This section looks for the biaxial strain in the (001) plane at which BeO (P4_2/mnm) has a strain normal to the plane of -0.47 %. A deviation of 0.09 % is allowed. The calculations use PET-OMat-S in UPET. We were limited to runs at -2, -1, +1 and +2 %.

A first run is made at -1 %. It gives 0.51 %. So far the result is too high. Since a crystal that is stretched in a plane usually gets thinner across it, the next setting should be +1 %. The run with +1 % gives -0.42 %. The target of -0.47 % is met within the tolerance. The search took two runs.